The lattice parameter c of B5As3N2 (Imm2) is to be brought to 4.3295 Å, within 0.0050 Å, by choosing the pressure. PET-OMat-S calculations in UPET are used. Runs can be made at 0, 4, 8, 12 and 16 GPa only.

At 0 GPa, the first result is 4.3796 Å. The result so far was too high. Since pressure usually shortens the lattice parameters, the next run used 4 GPa. It gave 4.3521 Å. A linear estimate from the last two runs puts the target near 7.3 GPa. The closest setting is 8 GPa, which gives 4.3269 Å. The value is within the tolerance of the target, so the search stopped.